We seek the biaxial strain in the (001) plane at which Sr2ZrO4 (I4/mmm) has a volume per atom of 16.0 Å³, to within 0.1 Å³. The volume per atom is calculated with BLYP using SIESTA. Consider only -4.5, -3, -1.5 and 0 %, since runs at any other setting are not possible here.

We begin at 0 % and obtain 16.3 Å³.

With the value too high, the next setting is chosen on the side indicated by the fact that stretching a crystal usually gives it more volume. This is -1.5 %, and the result is 16.0 Å³. Since this agrees with the target 16.0 Å³ within the tolerance, the search stops here.